Tuning the volume per atom of SiGeO4 (P6_3) through the pressure

The aim here is to find the pressure at which SiGeO4 (P6_3) has a volume per atom of 14.117 Å³, to within 0.100 Å³, using PBEsol in SIESTA. Runs are only possible at the following settings: 0, 3, 6, 9 and 12 GPa.

A first calculation at 0 GPa yields 16.161 Å³. So far the value is too high. Since pressure lowers the volume per atom, the next run moves to the side that this points to, with 3 GPa, and gives 15.263 Å³. A linear estimate through the two most recent results points to about 6.8 GPa. At 6 GPa, the nearest setting available, we get 14.636 Å³. A linear estimate from the last two results puts the target near 8.5 GPa. We therefore run at 9 GPa, the closest available setting, and obtain 14.156 Å³. At 9 GPa the result of 14.156 Å³ is close enough to 14.117 Å³, so we stop here after four runs.